To find which of 11 crystals of space group P4/mmm reaches an elastic constant C33 of 321 GPa within 10 GPa, the candidates are calculated in turn with PET-OMat-S+D3(BJ) in UPET 0.3.1. Before the search begins, the volume per atom of each candidate is taken from earlier calculations and listed in the table that follows.

| candidate | volume per atom (Å³) |
|---|---|
| BaCaZr2O6 | 14.4 |
| K2NiCl4 | 27.8 |
| CsRbCa2I6 | 45.4 |
| YAlN2 | 11.9 |
| Li5PH2 | 12.3 |
| Na5PH2 | 20.6 |
| Sc2AlGaN4 | 10.2 |
| CsNaPb2Cl6 | 37.0 |
| Rb5PH2 | 37.2 |
| K5PH2 | 31.8 |
| K3HI2 | 41.5 |

Previous results for crystals of space group P4/mmm point to a common trend, in which candidates with a larger volume per atom mostly have a lower elastic constant C33. This trend is used to pick the next candidate.

1. The first calculation is for K5PH2. Its elastic constant C33 comes out as 9 GPa.
2. The result is below the target. The search therefore moves to a crystal with a smaller volume per atom, YAlN2 (11.9 Å³), which gives 365 GPa.
3. By a straight line through the two latest results, the target lies near a volume per atom of 14.4 Å³. So next is BaCaZr2O6, at 14.4 Å³: 317 GPa.

The search is complete after three runs, because this crystal matches the target within the tolerance.